This section finds the biaxial strain in the (100) plane at which the volume per atom of ZrHfTi2O8 (C222) comes to 13.62 Å³, within 0.02 Å³, using calculations with vdW-DF in SIESTA. Calculations are available only at -2, -1, 0, +1 and +2 %.

At 0 %, the first calculation gives 13.40 Å³. So far the value is too low. It is known that stretching a crystal usually gives it more volume, and this points to +2 % as the next setting. The calculation there gives 13.62 Å³. This meets the target of 13.62 Å³ within the tolerance, which ends the search.